There are 11 crystals that contain nitrogen to choose from. We want one whose transverse speed of sound is 3.25 km/s, to within 0.09 km/s. The transverse speed of sound is calculated for each candidate in turn, with the unnamed code at the PBEsol level. Earlier calculations give the volume per atom of each candidate. The table below lists them.

```
candidate           volume per atom (Å³)
Ti2NbMoN2 (Imm2)                    12.5
YIn4N5 (I4/mmm)                     13.0
ThNCl (P4/nmm)                      18.8
Al5B3N8 (Pm)                         8.7
Y2Sc5AlN8 (P4/mmm)                  11.7
ZnGeN2 (R3m)                        11.5
TiGeN2O (Cc)                        15.4
Nb4AlSiN2 (P-6m2)                   13.5
Ta2NbN3 (P-6)                       11.2
TiTaN (P3m1)                        12.6
Al2Ga4P3N3 (P3m1)                   15.1
```

Among crystals that contain nitrogen, a larger volume per atom mostly goes with a lower transverse speed of sound. This comes from earlier results. It helps us pick the next candidate.

For TiTaN, the first candidate, we get 3.50 km/s. Since the value is too high, we look for a larger volume per atom. YIn4N5 has 13.0 Å³. It gives 3.63 km/s. The rule of thumb fails for YIn4N5. Its result moved away from the target, so the volume per atom is not the whole story. Since the value is too high, we look for a larger volume per atom. Nb4AlSiN2 has 13.5 Å³. It gives 3.69 km/s. Against expectation, Nb4AlSiN2 lands further from the target. Other factors besides the volume per atom play a role. Since the value is too high, we look for a larger volume per atom. TiGeN2O has 15.4 Å³. It gives 3.28 km/s. The result is close enough to the target. So this crystal is the one we wanted.